The question here concerns Al2Ga4As3P3 (Pm): what strain along [100] under uniaxial stress brings its density to 4.154 g/cm³, give or take 0.004 g/cm³? Calculations with r2SCAN, carried out in VASP 6.6.1, provide the answer. A run is possible at each of 0, +1.2, +2.4 and +3.6 %, and these are the only settings we can use.

At 0 %, the initial run gives a value of 4.182 g/cm³. The result up to this point is too high. It is known that stretching a crystal usually lowers its density, so the setting has to be shifted accordingly, and with +2.4 % the calculation gives 4.127 g/cm³.

Drawing a straight line through the two latest results, we expect the target near +1.2 %. We therefore run at +1.2 %, the closest setting available, and obtain 4.154 g/cm³. This meets the target of 4.154 g/cm³ within the tolerance, and so the search is finished.